Which biaxial strain in the (001) plane gives LiLu4CuAg2S8 (Cm) a volume per atom of 20.414 Å³? We accept results within 0.030 Å³. The calculations use VASP with PBEsol. We can only run the calculation at -2.25, -1.5, -0.75 and 0 %. No other settings are available.

We start at -1.5 %. The result is 20.041 Å³.

With the value too low, and knowing that stretching a crystal usually gives it more volume, we choose -0.75 %. This run gives 20.222 Å³.

Fit a straight line to the last two points. It predicts the target at about +0.05 %. So we try 0 %, which gives 20.407 Å³.

The result lies within the tolerance of the target value. We stop.